The task is to find the biaxial strain in the (0001) plane giving MoN (P6_3mc) a mean nearest-neighbour distance of 2.1203 Å, to within 0.0006 Å. Runs are done with LDA in SIESTA. Only the settings -3, -2, -1 and 0 % are available for runs.

Run 1 at 0 % gives 2.1299 Å. It is known that stretching a crystal usually moves its atoms apart. With the value too high, the next setting is -1 %, and it gives 2.1256 Å. A straight line through the last two runs reaches the target at about -2.2 %. The nearest available setting, -2 %, gives 2.1201 Å. The result meets the target of 2.1203 Å within tolerance, and the search is complete.